Which of 16 films with (10-10) faces has a surface energy of 0.52 J/m², within 0.08 J/m²? The surface energy is calculated with PBE in CP2K 2026.2, one candidate at a time.

Previous calculations supply the mean nearest-neighbour distance for all candidates. They are collected in the following table.

| candidate | crystal structure | film | mean nearest-neighbour distance (Å) |
|---|---|---|---|
| CdTe(10-10) | wurtzite | 12.1 Å | 2.82 |
| TiWN2(10-10) | P-3m1 | 4.9 Å | 2.05 |
| Pt(10-10) | hcp | 7.2 Å | 2.75 |
| InP(10-10) | wurtzite | 14.4 Å | 2.56 |
| Ti(10-10) | hcp | 12.7 Å | 2.86 |
| NiSb(10-10) | NiAs type | 6.9 Å | 2.55 |
| TaN(10-10) | P-62m | 16.6 Å | 2.08 |
| TiMoN2(10-10) | P-3m1 | 4.9 Å | 2.05 |
| AlNi(10-10) | R-3m | 4.7 Å | 2.37 |
| PtPb(10-10) | NiAs type | 15.2 Å | 2.83 |
| NbN(10-10) | NiAs type | 7.7 Å | 2.16 |
| PdTe2(10-10) | CdI2 type | 7.1 Å | 2.70 |
| InN(10-10) | wurtzite | 6.1 Å | 2.10 |
| CoAuAs2(10-10) | P-3m1 | 6.7 Å | 2.43 |
| Al(10-10) | hcp | 9.8 Å | 2.82 |
| HfN(10-10) | NiAs type | 8.2 Å | 2.21 |

Earlier results hold a useful trend for films with (10-10) faces. Their surface energies mostly fall as their mean nearest-neighbour distances rise, so a larger mean nearest-neighbour distance points to a lower surface energy, and this guides the choice.

1. The calculation for TiMoN2(10-10), the first candidate, gives 1.81 J/m².
2. Above the target: the next choice is InP(10-10), with a larger mean nearest-neighbour distance of 2.56 Å, giving 0.52 J/m².

The match is within the tolerance, so the search over crystals is complete.